To find which of 12 crystals that contain tin has a formation energy of -2.245 eV/atom within 0.100 eV/atom, I calculated the candidates one by one using VASP 6.6.1 at the LDA level. The table below lists the volume per atom of each candidate, taken from earlier calculations.

| candidate | structure | volume per atom (Å³) |
|---|---|---|
| ReSnSe2S2 | P-6m2 | 20.4 |
| Sr2TiSnO6 | Fm-3m | 12.3 |
| CoAuSn2 | P-3m1 | 18.5 |
| Hg2Sn | antifluorite | 26.3 |
| Ti2SnPbO6 | P4/mmm | 11.7 |
| Si5Sn6C | P3m1 | 24.7 |
| ZrTiSn2S2O4 | I4mm | 16.3 |
| Al4SnC2 | R3m | 15.0 |
| SnSiO4 | I4_1md | 9.8 |
| BaCaSn2O6 | Fm-3m | 13.3 |
| GeSnTe2 | Fd-3m | 27.9 |
| Sc2GeSnO7 | Cm | 12.9 |

Earlier results for crystals that contain tin show that those with a larger volume per atom mostly have a higher formation energy, and I used this to guide the choice.

1. I began with Hg2Sn, which gave 0.035 eV/atom.
2. The value was too high. ZrTiSn2S2O4 has a smaller volume per atom (16.3 Å³) and gave -2.189 eV/atom.

That places the crystal within the tolerance, and the search among the candidates ended there.